Among 10 crystals that contain niobium, one with a formation energy of -0.75 eV/atom (tolerance 0.03 eV/atom) is sought. Each candidate is calculated in turn with PET-OMAD-S in UPET. Each candidate's mean nearest-neighbour distance, taken from earlier calculations, is listed below.

| candidate | mean nearest-neighbour distance (Å) |
|---|---|
| ScNbTe2 (P-3m1) | 2.8347 |
| NbAl2Ru (I-4m2) | 2.7306 |
| Ta5NbRu6 (C2/m) | 2.6874 |
| NbMo3 (R-3m) | 2.7359 |
| HfTaNb2C2 (P3m1) | 2.1950 |
| TiNbSiGe (Cmm2) | 2.5544 |
| TiNbC2 (R-3m) | 2.1757 |
| Ta2NbMoC4 (Cm) | 2.1817 |
| ScHf2Nb (Pmm2) | 3.0117 |
| Nb2CN (R-3m) | 2.1876 |

Among crystals that contain niobium, a larger mean nearest-neighbour distance has mostly gone with a higher formation energy in earlier results, and the choice follows this. Nb2CN comes first and yields -0.97 eV/atom. Too low, hence TiNbSiGe, with mean nearest-neighbour distance 2.5544 Å, which is larger. It gives -0.46 eV/atom. The result is too high. HfTaNb2C2, with the smaller mean nearest-neighbour distance of 2.1950 Å, follows and gives -0.60 eV/atom. After three runs, the search ends without a match for -0.75 eV/atom. By the results and the guiding rule, the mean nearest-neighbour distance should fall between 2.1876 Å and 2.1950 Å. No untried candidate has a mean nearest-neighbour distance there. The nearest result was that of HfTaNb2C2, at -0.60 eV/atom.